## Screening crystals that contain hydrogen for a target band gap

I ask which of 10 crystals that contain hydrogen has a band gap of 2.496 eV, within 0.300 eV, and calculate the band gap for one candidate at a time with HSE06 in the unnamed plane-wave code. The structures used here had been relaxed beforehand with PBE, not with the method of the calculations themselves. The mean atomic mass of each candidate is already known and is listed below.

```
candidate           mean atomic mass (u)
NaWH3O (P-1)                          38
LaHO (Fddd)                           52
Sc2P3H3O9 (P6_3/m)                    19
NaTaH3O (P-1)                         37
InHO (Fddd)                           44
MoSnH2O6 (R-3)                        31
RbPH2O4 (P2_1/m)                      23
CrHO2 (Pnma)                          21
Ag2HN (R3m)                           58
GaHO2 (Pnma)                          26
```

Among crystals that contain hydrogen, a higher mean atomic mass has mostly gone with a smaller band gap in earlier results. I let this guide which candidate to try. I start with MoSnH2O6 and obtain 2.819 eV. The value exceeds the target. Next comes NaWH3O, with a higher mean atomic mass of 38 u, and it gives 0.000 eV. To bring the value up I take NaTaH3O, whose mean atomic mass of 37 u is lower. It yields 0.000 eV. The search ends without a match. From the results so far and the rule that guided the search, the wanted crystal should have a mean atomic mass between 31 u and 37 u, but none of the untried candidates falls in that range. The closest result was that of MoSnH2O6, at 2.819 eV.